In this protocol the thickness of a film with (100) faces is varied until the electron affinity of Al4GaAs5 (I-4), calculated with PBE in CP2K 2026.2, matches 4.574 eV within 0.010 eV. Before these calculations, the crystal structures had been relaxed with PBEsol. Within the present set of calculations, the setting can take only the values 4.5, 9, 13.5 and 18 Å, and values in between are not accessible.

We begin at 9 Å, where the calculation yields 4.349 eV.

The first value is below the target, and to learn which direction to take, we perform a second run at 13.5 Å, where the result is 4.347 eV.

The previous step led in the wrong direction. We therefore continue at 4.5 Å, on the opposite side, where the result is 4.574 eV.

The target of 4.574 eV is thus met within the tolerance, which concludes the search.